I used PBE+U in VASP to find which of 17 crystals of space group Pnma reaches a formation energy of -0.787 eV/atom. The tolerance was 0.080 eV/atom, and each run covered one candidate.

Each candidate's mean atomic mass is already available. I list them below.

| candidate | mean atomic mass (u) |
|---|---|
| CrAgAuO4 | 60.1 |
| GaCdCoO4 | 43.6 |
| Gd2VB2 | 77.4 |
| EuPd2Si | 98.2 |
| GdNiO3 | 52.8 |
| SmEuCuS3 | 77.0 |
| LiCrGeO4 | 27.9 |
| VBiO3 | 61.6 |
| NaMnCuO2 | 34.7 |
| CaCoSiO4 | 27.3 |
| K2VO3F | 28.0 |
| CsEuBr3 | 104.9 |
| VCuAgO4 | 40.9 |
| Gd3RhSiGe | 112.6 |
| LaVO3 | 47.6 |
| RbCrTl2O3 | 84.9 |
| VSO4F | 23.7 |

For crystals of space group Pnma, earlier results link the two properties. Those with a higher mean atomic mass mostly have a higher formation energy. I picked candidates on that basis. The first candidate is K2VO3F. Its formation energy comes out as -2.558 eV/atom. The result is below the target. I moved to a crystal with a higher mean atomic mass, RbCrTl2O3 with 84.9 u. It comes out at -1.308 eV/atom. From the last two runs, a linear estimate gives a mean atomic mass of roughly 108.6 u. CsEuBr3 has 104.9 u, the nearest of those left. The result is -2.332 eV/atom. The rule of thumb doesn't hold for CsEuBr3. Its result moved away from the target, so mean atomic mass is not the whole story. As the value is too low, the next candidate should have a higher mean atomic mass. For Gd3RhSiGe, with 112.6 u, the calculation gives -0.820 eV/atom. That matches the target of -0.787 eV/atom. The search ends with this crystal, after four runs.